At which thickness of a film with (11-20) faces does the surface energy of WMoN2 (P3m1) reach 1.749 J/m², within 0.006 J/m²? We answer this with LDA calculations in VASP. The available settings are 4.3, 5.8, 7.2 and 8.7 Å. No other settings can be run.

The search begins at 7.2 Å, which gives 1.728 J/m².

The value is too low, and the direction is not yet known. A run at 4.3 Å gives 1.795 J/m².

Next is 5.8 Å, which lies between 4.3 Å and 7.2 Å, where the target is bracketed. It gives 1.750 J/m².

The target is met within the tolerance, and the search is complete.

The full list of runs is given below, in run order.

```
thickness (Å),surface energy (J/m²)
7.2,1.728
4.3,1.795
5.8,1.750
```